Exercise: adjusting the biaxial strain in the (0001) plane to set the band gap of Al4Se3S (P3m1)

Using VASP with r2SCAN, we search for the biaxial strain in the (0001) plane at which the band gap of Al4Se3S (P3m1) equals 1.360 eV within 0.020 eV. Before these calculations, all structures were relaxed using PBE+D3(BJ). Calculations can only be run at the following settings: -3, -1.5, 0, +1.5 and +3 %.

Starting at -3 %, we obtain 1.709 eV.
At the extreme setting the value is too high. With no setting further out to try, the search has to continue on the opposite side, and 0 % is the next candidate. Its result is 1.547 eV.
A linear estimate from the last two runs puts the target at about +3.5 %. The nearest setting we can use is +3 %, giving 1.357 eV.
This is within the tolerance, so the search stops here.